In this example we ask at which strain along [100] under uniaxial stress the maximum zone-centre phonon frequency without LO shift of TiTaC2 (Pmmn) reaches 657 cm⁻¹, within 1 cm⁻¹. We answer the question with calculations using r2SCAN in the unnamed code. In the present case, a calculation can be run at 0, +0.8, +1.6 and +2.4 % only.

We begin at 0 % and obtain 672 cm⁻¹. Since the first run sat at the edge of the available settings and its value was too high, the remaining settings all lie on one side. Of these, +1.6 % is tried next and gives 662 cm⁻¹.

A straight line through the last two results reaches the target at about +2.40 %. The nearest available setting is +2.4 %, which gives 657 cm⁻¹. With this result the target is met within the tolerance. In total the search required three runs.

All of the calculations described above are gathered below, listed in the order in which they were made.

```
strain (%)  max. phonon at Γ, no LO shift (cm⁻¹)
0                                            672
1.6                                          662
2.4                                          657
```